It is asked at which pressure the change in volume per atom of SiGe (zinc blende) reaches -4.440 %, within 0.200 %. The question is answered by calculations with PBEsol in GPAW 26.7.0. The settings open to calculation are restricted to 1, 2, 3 and 4 GPa.

The first run, at 3 GPa, gives -3.331 %.

Because the value is too high and the direction of the required change is not yet known, a second calculation is performed at 2 GPa. The result is -2.283 %.

From a straight line through the two most recent results, the target is expected at about 4.1 GPa. At 4 GPa, the closest setting available, -4.322 % is obtained.

This is within the tolerance, and the search ends.